The target is a Debye temperature of 320.42 K, with a tolerance of 9.00 K. There are 11 crystals that contain copper to choose from. We calculate them one at a time, with PET-OMat-S in UPET 0.3.1. For each candidate, the volume per atom has been calculated before. These values are collected below.

```
candidate	structure	volume per atom (Å³)
AlCuAg	half-Heusler	17.27
TiCuPbH6	F-43m	11.06
Al12Cu3Pt	Im-3m	15.03
MgCu2SiSe4	I-42m	22.47
CuAu2Pt3Sn6	P-3m1	21.50
Hf2AlCu	P4/mmm	17.74
TiTaCu2	Pmmm	14.69
Ni2CuPt	P-6m2	12.56
TiNbCu	P4/nmm	15.73
InCuAu2Sn4	P2/m	24.31
Al2Co3Cu3	Amm2	11.76
```

Here is a useful pattern from earlier results. Among crystals that contain copper, the Debye temperature is mostly lower when the volume per atom is larger. This guides the search.

1. The search starts at CuAu2Pt3Sn6. There the Debye temperature is 168.90 K.
2. The target is higher than this. We move to a crystal with a smaller volume per atom. That is TiTaCu2, at 14.69 Å³. The result is 271.94 K.
3. A linear estimate from the last two results places the target near a volume per atom of 11.49 Å³. The closest remaining candidate is Al2Co3Cu3, at 11.76 Å³, giving 400.98 K.
4. A straight line through the last two results puts the target at a volume per atom of about 13.59 Å³. Of the remaining candidates, Ni2CuPt comes nearest (12.56 Å³), and it gives 347.37 K.

After four runs, the search has not found the crystal it was looking for. The search rule and the results so far both point to a volume per atom between 12.56 Å³ and 14.69 Å³. We checked the remaining candidates against this range. None of them falls inside it. For comparison, the closest result was 347.37 K, for Ni2CuPt.